To determine the biaxial strain in the (110) plane that gives TiRu (CsCl type) a strain normal to the plane of −1.4 % (within 0.1 %), I performed calculations with PBEsol in VASP. The available data are limited to the settings -1.6, -0.8, +0.8 and +1.6 %.

A first calculation at −1.6 % yields 1.4 %. It is known that a crystal that is stretched in a plane usually gets thinner across it. With the current value too high, this points me towards −0.8 %, where the result is 0.7 %. On a linear estimate from the last two runs, the target lies at about +1.60 %. The next run was therefore at +1.6 %, which is as close as the settings allow, and it gives −1.4 %. The result falls within the tolerance, and three runs were enough to reach it.